So for Al2SeS (P-6m2), we're looking for the biaxial strain in the (0001) plane where the band gap comes out at 0.83 eV, within 0.01 eV. The runs are PBEsol+D3(BJ), done in GPAW. We can't pick any setting we like. We can run at 0, +1.5, +3 and +4.5 %, and only there.

At 0 %, the result is 1.03 eV. That's our starting point.

Too high at the extreme setting. So we can drop that end and look only the other way. +3 % is next. The result is 0.83 eV.

This one is within the tolerance. So we are finished. It took two runs.